At which share of Cl replaced by Br does the band gap of BeCl2 (Ibam) come to 7.4 eV, within 0.1 eV? Calculations with HSE06@PBE in GPAW 26.7.0 answer this. Each crystal structure had first been relaxed with PBE+D3(BJ), and these calculations build on that. Runs are available only at the following settings: 0, 25, 50, 75 and 100 %.

At 50 %, the starting point, the result is 7.0 eV. Since the result lies below the target and one run says nothing about the trend, a second run is made at 0 %. It yields 7.9 eV.

From a straight line through the two latest results, the target should be reached at roughly 28 %. At 25 %, the nearest setting available, the result is 7.4 eV. This is close enough to 7.4 eV, so no further runs are needed.